We searched 13 films with (010) faces for one with a band gap of 2.37 eV, within 0.10 eV, calculating the band gap of each candidate in turn with PBE in VASP 6.6.1. For each candidate, the mean nearest-neighbour distance was available from previous calculations. These values are listed here.

<table>
<tr><th>candidate</th><th>crystal structure</th><th>film</th><th>mean nearest-neighbour distance (Å)</th></tr>
<tr><td>Ge2Sb2Te5(010)</td><td>Cm</td><td>6.1 Å</td><td>2.769</td></tr>
<tr><td>InSb3Te4Se2(010)</td><td>Cm</td><td>8.4 Å</td><td>2.724</td></tr>
<tr><td>AlAuC2N4(010)</td><td>C2/m</td><td>6.3 Å</td><td>1.410</td></tr>
<tr><td>TaW(010)</td><td>–</td><td>9 Å, Ta at the surface</td><td>2.743</td></tr>
<tr><td>MgZnO2(010)</td><td>Pmc2_1</td><td>5.7 Å</td><td>1.895</td></tr>
<tr><td>Ba2LaNbO6(010)</td><td>C2/m</td><td>9.2 Å</td><td>2.175</td></tr>
<tr><td>NiPtSn2(010)</td><td>Pnnm</td><td>3.5 Å</td><td>2.595</td></tr>
<tr><td>Al2CoPt2(010)</td><td>Imm2</td><td>3.7 Å</td><td>2.417</td></tr>
<tr><td>AlB2N3(010)</td><td>Cm</td><td>5.3 Å</td><td>1.526</td></tr>
<tr><td>W3MoSi8(010)</td><td>Immm</td><td>11.8 Å</td><td>2.567</td></tr>
<tr><td>In3AsPN(010)</td><td>Cm</td><td>4.0 Å</td><td>2.255</td></tr>
<tr><td>TaMo(010)</td><td>Cmmm</td><td>11.7 Å</td><td>2.748</td></tr>
<tr><td>SiO2(010)</td><td>Cc</td><td>4.4 Å</td><td>1.641</td></tr>
</table>

The choice of the next candidate followed earlier results for films with (010) faces, in which a larger mean nearest-neighbour distance was mostly accompanied by a smaller band gap.

First, InSb3Te4Se2(010) was calculated, giving a band gap of 1.06 eV.

Since the value was too low, the next candidate had a smaller mean nearest-neighbour distance. This was In3AsPN(010), with a mean nearest-neighbour distance of 2.255 Å, and it gave 1.53 eV.

A linear estimate from the last two results placed the target near a mean nearest-neighbour distance of 1.417 Å. The closest remaining candidate was AlAuC2N4(010) (1.410 Å), which gave 3.43 eV.

A linear estimate based on the last two results gave a mean nearest-neighbour distance of about 1.881 Å. MgZnO2(010), with 1.895 Å, came nearest of the candidates left and gave 2.33 eV.

That result matched 2.37 eV within the tolerance, so the search stopped after four runs.